Which of these 10 crystals that contain sodium reaches a band gap of 1.615 eV, within 0.080 eV? We find out by running BLYP in SIESTA on one candidate after another. From earlier calculations we already know the mean nearest-neighbour distance of each candidate:

| candidate | structure | mean nearest-neighbour distance (Å) |
|---|---|---|
| NaTaO3 | cubic perovskite | 2.17 |
| KNaTaNbO6 | R3 | 2.09 |
| NaLiNb2O6 | R3 | 1.98 |
| Rb2NaFeF6 | Fm-3m | 2.24 |
| Na2Li4HgPb | P4/mmm | 3.03 |
| NaLaSn2O6 | I-42m | 2.21 |
| NaLaHf2O6 | I-42m | 2.20 |
| NaLiTa2O6 | R32 | 2.06 |
| NaTaO3 | P4/mbm | 2.12 |
| K2NaCrF6 | Fm-3m | 2.18 |

The choice is guided by earlier results for crystals that contain sodium, in which those with a larger mean nearest-neighbour distance mostly have a smaller band gap.

The first candidate, NaTaO3 (P4/mbm), comes out at 2.159 eV. Since the result is above the target, we pick Rb2NaFeF6, with a larger mean nearest-neighbour distance of 2.24 Å. Result: 1.668 eV. This crystal meets the target, and we stop after two runs.